The band gap of 14 crystals of space group I-4m2 is calculated one candidate after another with r2SCAN in VASP, until one is within 0.10 eV of 0.60 eV. Values of the formation energy from earlier calculations are available for the candidates and are summarised below.

| candidate | formation energy (eV/atom) |
|---|---|
| Ga3Sb2As | -0.27 |
| Ga3AsP2 | -0.49 |
| ScNbSi2O8 | -3.19 |
| AlIn2As2N | -0.24 |
| CoNi2Pt3Si3 | -0.14 |
| Y2H2C | -0.34 |
| Li2MgZrO4 | -3.01 |
| Ga3As2N5 | 0.21 |
| AlIn2SbAs2 | -0.37 |
| Ga2In3P5 | -0.40 |
| Sc2AlInN4 | -1.32 |
| In3Sb2As | -0.27 |
| YAlIn2N4 | -0.67 |
| Al3Sb2As | -0.35 |

The choice was guided by earlier results for crystals of space group I-4m2, in which a higher formation energy mostly comes with a smaller band gap. The search begins with Al3Sb2As, which gives 1.31 eV. Too high a value calls for a higher formation energy. The next candidate, Ga3As2N5 with 0.21 eV/atom, gives 0.00 eV. A straight line through the last two results puts the target at a formation energy of about -0.05 eV/atom. Of the candidates left, CoNi2Pt3Si3 comes nearest, with -0.14 eV/atom, and it gives 0.00 eV. Too low a value calls for a lower formation energy. The next candidate, Y2H2C with -0.34 eV/atom, gives 0.61 eV. The search ends here, as this crystal fits the target. In total, four runs were made.